### Finding a wanted minimum direct gap within crystals of space group Cm

The target was a minimum direct gap of 1.37 eV, within 0.10 eV, among 10 crystals of space group Cm. Calculations used rev-vdW-DF2 in CP2K, one candidate at a time. The geometries came from an earlier relaxation with PBE. The table below gives the known mean atomic mass of every candidate.

| candidate | mean atomic mass (u) |
|---|---|
| Al2SiGeO7 | 24 |
| AlIn2BN4 | 40 |
| YAl4GaN6 | 29 |
| Y2AlBN4 | 34 |
| Ga3As2P | 65 |
| Al6PN5 | 22 |
| AlGa2BN4 | 29 |
| Sc2AlBN4 | 23 |
| Al2GaN3 | 28 |
| MgGe2PbN4 | 54 |

Earlier results for crystals of space group Cm showed that those with a higher mean atomic mass mostly had a smaller minimum direct gap. This trend guided the choice of candidates.

The search began with YAl4GaN6, which gave 2.94 eV. Too high. A higher mean atomic mass was sought, and MgGe2PbN4, at 54 u, gave 1.32 eV. The match was found here, after two runs.